Among crystals that contain gallium: a crystal with a target band gap

Among 9 crystals that contain gallium, the one with a band gap of 3.96 eV, within 0.20 eV, is sought. The band gap is calculated for one candidate at a time, with r2SCAN+rVV10 in VASP 6.6.1. For the structures, an earlier relaxation with r2SCAN was used.

The mean atomic mass of each candidate is available beforehand. It is shown here.

```
candidate    structure  mean atomic mass (u)
GaAl3N4             Pm                  25.8
AlGa3Sb3N         Pmm2                  76.9
Al2Ga3Sb4As         Cm                  82.5
Al2GaN3          P-3m1                  27.6
ZnAlGaO4          Imma                  32.3
AlGaInSb2P      C222_1                  81.0
AlGaInBiSb4       Ama2                 113.4
Al2Ga2SbAs3       Amm2                  67.5
Al2Ga3Sb5         Imm2                  87.2
```

For crystals that contain gallium, earlier results indicate that a higher mean atomic mass mostly goes with a smaller band gap. The candidates are chosen with this in mind.

1. The first candidate is Al2Ga3Sb4As. Its band gap comes out as 0.98 eV.
2. The value is too low. The next candidate, ZnAlGaO4, has a lower mean atomic mass (32.3 u). For it, 3.85 eV is obtained.

This is the crystal that was looked for, and the search ends.